Choosing the biaxial strain in the (0001) plane at which LiTaO3 (R3c) attains a required band gap

We want the biaxial strain in the (0001) plane at which LiTaO3 (R3c) has a band gap of 6.303 eV, within 0.005 eV. To find it, runs are made with r2SCAN0 in VASP. All structures had first been relaxed with PBEsol, and the calculations were then done on them. Only the settings 0, +0.75, +1.5 and +2.25 % are available for calculation.

The first run, at 0 %, gives 6.372 eV.

With the first setting already at the limit of the range and its result too high, every remaining candidate lies on one side. Next in line is +1.5 %, with a result of 6.305 eV. Since this is close enough to 6.303 eV, the search ends at this point.